Our task concerns SnC (zinc blende). We look for the share of C replaced by Ge at which its mean nearest-neighbour distance is 2.65 Å, within 0.02 Å. The calculations use PBEsol and run in Quantum ESPRESSO 7.5. Only the following settings can be chosen for a run: 0, 25, 50, 75 and 100 %.

We begin at 25 %. The first run gives 2.27 Å. The value falls short of the target. To learn which way to go, we need another point. At 50 % we obtain 2.35 Å. The result got closer to the target. It still has not reached it. We go on to 75 % and get 2.41 Å. The last step went the right way. It did not go far enough. So we continue to 100 %, which gives 2.65 Å. That is what we wanted. The target of 2.65 Å is reached within the tolerance, and the search ends after four runs.